Using SevenNet-0 in SevenNet, I searched for the share of La replaced by Y that brings the mean nearest-neighbour distance of LaScO3 (Pnma) to 2.173 Å, within 0.002 Å. The settings are limited to 0, 25, 50, 75 and 100 %, so any run has to use one of them.

The search began at 75 %, with a result of 2.143 Å. The result lies below the target, but one run says nothing about the direction, so I added a run at 50 %. That gave 2.154 Å. A linear estimate from the last two runs points to about 7 %. I used 0 %, the closest available setting, and it gave 2.174 Å. Since this lies within the tolerance, no further runs were needed. The search took three runs in total.